Step by step: choosing the pressure for a wanted maximum zone-centre phonon frequency without LO shift in SrTiO3 (cubic perovskite)

In this example we wanted to know at which pressure the maximum zone-centre phonon frequency without LO shift of SrTiO3 (cubic perovskite) reached 603.85 cm⁻¹, within 4.00 cm⁻¹. We answered this with PBE calculations in CP2K 2026.2. We could only run calculations at 0, 4, 8, 12 and 16 GPa, so we limited the search to these settings.

We started at 12 GPa and got 581.26 cm⁻¹. The value was below the target, but a single run did not show the direction to move in. We tried 4 GPa next and got 538.77 cm⁻¹. We drew a straight line through the last two results. It crossed the target at about 16.3 GPa, so we ran the nearest available setting, 16 GPa, and got 602.53 cm⁻¹. Since this was close enough to the target of 603.85 cm⁻¹, no further runs were needed.